Screening crystals that contain sulfur by electronic permittivity

Among 13 crystals that contain sulfur, we looked for one with an electronic permittivity of 5.605, allowing 0.200, and evaluated the candidates one by one with r2SCAN in the unnamed plane-wave code.

Earlier calculations provide the band gap for the candidates, as summarised in the table.

| candidate | structure | band gap (eV) |
|---|---|---|
| SnSeS | I2_12_12_1 | 1.999 |
| Zn2AlAgSeS3 | Cm | 2.216 |
| Li2AlInSeS3 | P1 | 3.217 |
| HfSO | P2_13 | 3.290 |
| MgZn3S4 | P-43m | 2.941 |
| K3SbS4 | I-43m | 2.661 |
| Al3GaTe2S4 | Cm | 2.349 |
| GeS2 | I-42d | 2.966 |
| LiBiS2 | R-3m | 1.765 |
| GaAgSnS4 | I-4 | 1.874 |
| Mg3SeS2 | Cmcm | 3.735 |
| ZrHfS4 | Pc | 1.349 |
| MgCdSeS | Cm | 2.099 |

The choice is guided by earlier results for crystals that contain sulfur, in which a larger band gap mostly came with a lower electronic permittivity.

1. We started with LiBiS2, which gives 8.681.
2. The result exceeds the target, so the next choice was GeS2, with its larger band gap of 2.966 eV. It gives 5.313.
3. A straight line through the last two results puts the target at a band gap of about 2.862 eV. Of the remaining candidates, MgZn3S4 (2.941 eV) comes nearest, and it gives 4.967.
4. The outcome for MgZn3S4 runs against the rule of thumb, showing that the band gap does not account for everything. The search continued. Since the result is too low, we chose K3SbS4, whose band gap is smaller at 2.661 eV, and obtained 3.682.
5. The result for K3SbS4 moved away from the target, against the rule of thumb, so the band gap is clearly not all that counts. We continued the search nonetheless. Since the result is too low, we chose GaAgSnS4, whose band gap is smaller at 1.874 eV, and obtained 5.989.
6. A linear estimate from the last two results points to a band gap of about 2.005 eV. Among those left, SnSeS (1.999 eV) is closest, with a result of 5.608.

This lies within the tolerance around the target of 5.605, so this crystal is the one sought, found after six runs.